Calculations with PBE in VASP 6.6.1 were run for ZnHgS2 (P3m1) to find the strain along [11-20] under uniaxial stress giving a density of 5.89 g/cm³, within 0.01 g/cm³. Runs were limited to -2, -1, 0, +1 and +2 %, and the answer was sought among these settings only.

Starting at 0 %, the calculation returned 5.84 g/cm³. The result was too low, and it is known that stretching a crystal usually lowers its density. The search therefore moved to -1 %, which gave 5.86 g/cm³.

From the last two runs, a linear estimate placed the target near -2.5 %. We used the closest available setting, -2 %, and obtained 5.89 g/cm³. The value fell within the tolerance around the target of 5.89 g/cm³, which ended the search.